The question is which strain along [11-20] under uniaxial stress brings the band gap of ZnS (R3m) to 3.455 eV, within 0.007 eV. Calculations with HSE12s in the unnamed code answer it. Before these calculations, each structure was relaxed with r2SCAN. Runs are possible only at 0, +1.2, +2.4 and +3.6 %.

The search starts at +1.2 %. The result is 3.555 eV. Too high. A probe at +2.4 % is needed to find the direction. It yields 3.506 eV.

A straight line through the last two results points to roughly +3.6 %. The next run uses +3.6 %, the nearest setting. It yields 3.457 eV. This matches the target within the tolerance. The search ends here.

The runs are collected below. They are listed in the order they were carried out.

```
strain (%)  band gap (eV)
1.2                 3.555
2.4                 3.506
3.6                 3.457
```